# Strain along [001] under uniaxial stress required for a target transverse strain in Sr3HfTi2O9 (P4/mmm)

We want to find the strain along [001] under uniaxial stress that brings the transverse strain of Sr3HfTi2O9 (P4/mmm) to 0.537 %, within 0.050 %. The transverse strain is calculated with r2SCAN, using VASP 6.6.1. Runs are possible at -2.4, -1.2, +1.2 and +2.4 % and at no other setting.

Starting at +2.4 %, the calculation gives -0.486 %. The value so far is too low. Since a crystal that is stretched in one direction usually shrinks across it, the next run moves to +1.2 %, which gives -0.248 %. A straight line through the last two runs reaches the target at about -2.8 %. The nearest available setting is -2.4 %, which gives 0.523 %. The value falls within the tolerance of the target, which completes the search in three runs.

For reference, all runs are collected in the following table in the order they were made.

| strain (%) | transverse strain (%) |
|---|---|
| 2.4 | -0.486 |
| 1.2 | -0.248 |
| -2.4 | 0.523 |